# Biaxial strain in the (0001) plane as a control on the mean nearest-neighbour distance of GaIn3Te2Se2 (P3m1)

Using PBE+D3(BJ) in VASP, we look for the biaxial strain in the (0001) plane that brings the mean nearest-neighbour distance of GaIn3Te2Se2 (P3m1) to 2.707 Å, allowing a tolerance of 0.001 Å. It should be kept in mind that the calculations were restricted to 0, +0.5, +1 and +1.5 %.

We begin at 0 %, where the calculation yields 2.699 Å. The current value is too low, and the physics offers a clear guide here: stretching a crystal usually moves its atoms apart. Following this, the search turns to +1 %, where the value is 2.707 Å. With the result now inside the tolerance, the search ends. It required two runs in all.